Choice of the pressure for a given mean nearest-neighbour distance of Si3Ge2SnN8 (Pm)

The aim is to find the pressure at which Si3Ge2SnN8 (Pm) has a mean nearest-neighbour distance of 1.7716 Å, to within 0.0020 Å. Calculations use PET-OMat-S in UPET 0.3.1. Only the settings 0, 5, 10 and 15 GPa can be used.

First run: 0 GPa, giving 1.7868 Å.
The current result is too high. It is known that pressure usually brings the atoms closer together. This points to 5 GPa, which gives 1.7765 Å.
We go further in the same direction, to 15 GPa. The result is 1.7601 Å.
A straight line through the last two runs reaches the target at about 8.0 GPa. The nearest available setting is 10 GPa. It gives 1.7671 Å.
The results for 5 GPa and 10 GPa lie on either side of 1.7716 Å. The two settings are neighbours, and both results miss the tolerance. 10 GPa is the closest, with 1.7671 Å. A straight line between the results reaches the target at roughly 7.6 GPa.